The biaxial strain in the (0001) plane at which AlGa4As3P2 (R3m) has a minimum direct gap of 1.492 eV (tolerance 0.010 eV) is determined from a series of rSCAN calculations with VASP 6.6.1. The crystal structures were relaxed beforehand with PBEsol. Calculations are available only at -2.25, -1.5, -0.75 and 0 %.

The first run, at 0 %, gives 1.337 eV.

Run 1 was placed at a boundary setting and returned a value below the target. All remaining candidates lie on one side of it. The next run, at -0.75 %, returned 1.415 eV.

A straight line through the last two results puts the target near -1.49 %. At -1.5 %, the nearest setting available, the value is 1.486 eV.

The deviation from the target 1.492 eV is within the tolerance, so the search stops here.